The question here is which biaxial strain in the (0001) plane brings the strain normal to the plane of Zr3CN2 (P-3m1) to 1.5 %, within 0.1 %. We answer it with PBEsol calculations in VASP 6.6.1. The possible settings are -2, -1, +1 and +2 %. Runs at other values are not an option.

A first calculation at +2 % yields -1.3 %. The value so far is too low. Since a crystal that is stretched in a plane usually gets thinner across it, the next setting to try is +1 %, which gives -0.7 %. Drawing a straight line through the last two results puts the target near -2.7 %. We take -2 %, the closest setting on offer, and get 1.5 %. That is close enough, and the search ends.